# Dependence of the minimum direct gap of BaTiO3 (R3m) on pressure

For BaTiO3 (R3m), the pressure is sought at which the minimum direct gap comes to 4.03 eV, with a tolerance of 0.05 eV. The runs are HSE03 calculations performed in the unnamed code. The calculations were performed on structures relaxed beforehand with PBE. Within the present scheme, calculations are possible exclusively at 0, 3, 6 and 12 GPa.

The first run, at 0 GPa, gives 4.28 eV. The search began at an extreme of the available settings. The value obtained there was too high, which leaves only settings on one side. Of these, 6 GPa is taken next and gives 3.79 eV. Linear estimation from the last two results places the target near 3.1 GPa. The closest setting available is 3 GPa, where the value is 4.03 eV. The target, 4.03 eV, is thus reached within the tolerance after three runs.